At which strain along [010] under uniaxial stress does Al6GaInN8 (Pm) have a density of 4.246 g/cm³, within 0.005 g/cm³? The calculations below, done with PBEsol in VASP, answer this. Runs are possible only at -2.4, -1.2, 0, +1.2 and +2.4 %.

The first setting is 0 %. The result is 4.268 g/cm³.

The value so far is too high. Since stretching a crystal usually lowers its density, the next run was +1.2 %, which gave 4.243 g/cm³.

So the setting is +1.2 %: it gives 4.243 g/cm³, close enough to 4.246 g/cm³.

An interpolation between the runs places exactly 4.246 g/cm³ at about +1.06 %.